**A search of crystals of space group Cm for a given shear modulus**

The task is to find, among 10 crystals of space group Cm, one with a shear modulus of 43 GPa, within 1 GPa. Candidates are calculated one by one with SevenNet-l3i5 in SevenNet.

For each candidate, the volume per atom is known from earlier calculations. The table shows these values.

| candidate | volume per atom (Å³) |
|---|---|
| Mg3Pb3Se2S4 | 23.674 |
| Al7SbAs2P4 | 22.715 |
| Rb6AlInO6 | 21.866 |
| AlGa4SbAsP3 | 22.925 |
| Si5Ge3Sn4 | 27.364 |
| GaIn5SbAs4P | 29.160 |
| Ga5InSb3P3 | 25.745 |
| Mg2SiSnO6 | 12.119 |
| MgZn3Cd2O6 | 13.820 |
| Sc4AlGa3In2N10 | 11.050 |

Earlier results for crystals of space group Cm show that a larger volume per atom mostly goes with a lower shear modulus. This guides the choice among these candidates.

MgZn3Cd2O6 is calculated first and gives 30 GPa.

The value falls short. A smaller volume per atom should help, so Sc4AlGa3In2N10 (11.050 Å³) is next. It gives 81 GPa.

By a linear estimate, the target corresponds to a volume per atom of about 13.114 Å³. Among those left, Mg2SiSnO6 (12.119 Å³) is closest. The calculation gives 43 GPa.

Its result lies within the tolerance of the target value, 43 GPa. This crystal is the one sought.